## Search for a target substitution energy among copper-doped crystals

Among 12 copper-doped crystals, I want the one whose substitution energy comes to 1.35 eV within 0.20 eV. The substitution energy is calculated with r2SCAN in VASP, candidate by candidate. Table of distance to the site's neighbours for the candidates, taken from earlier calculations:

\begin{tabular}{lrrr}
\hline
candidate & crystal structure & defect & mean distance to neighbours (Å) \\
\hline
PtSb2 & Pa-3 & Cu-doped, cell of 24 atoms & 2.68 \\
CoNiSi4 & P4/mmm & Cu-doped, cell of 24 atoms & 2.37 \\
CrB & Cmcm & Cu-doped, cell of 24 atoms & 2.20 \\
NiAs2 & Pnnm & Cu-doped, cell of 24 atoms & 2.44 \\
BeCo & CsCl type & Cu-doped, cell of 32 atoms & 2.31 \\
MgZnO2 & Pm & Cu-doped, cell of 24 atoms & 1.98 \\
ZnCdSiGeO6 & R3 & Cu-doped, cell of 40 atoms & 2.21 \\
NbCr2 & cubic Laves & Cu-doped, cell of 24 atoms & 2.50 \\
Ba2MgWO6 & Fm-3m & Cu-doped, cell of 40 atoms & 2.12 \\
CaMgF4 & I4\_1md & Cu-doped, cell of 24 atoms & 2.08 \\
KNa2BN2 & I4/mmm & Cu-doped, cell of 30 atoms & 2.21 \\
AlCo & CsCl type & Cu-doped, cell of 32 atoms & 2.48 \\
\hline
\end{tabular}

In earlier results for copper-doped crystals, distances to the site's neighbours and substitution energies mostly move in opposite directions, a larger distance to the site's neighbours with a lower substitution energy. That guides which candidate I try.

I begin with Cu-doped MgZnO2 and get 5.05 eV. That is above the target. I move to a larger distance to the site's neighbours and take Cu-doped CoNiSi4 (2.37 Å), which gives 1.72 eV. Taking the last two results as a straight line, the target lies at a distance to the site's neighbours near 2.41 Å, so I calculate Cu-doped NiAs2 (2.44 Å) next: 1.22 eV. This crystal meets the target of 1.35 eV, and the search is over.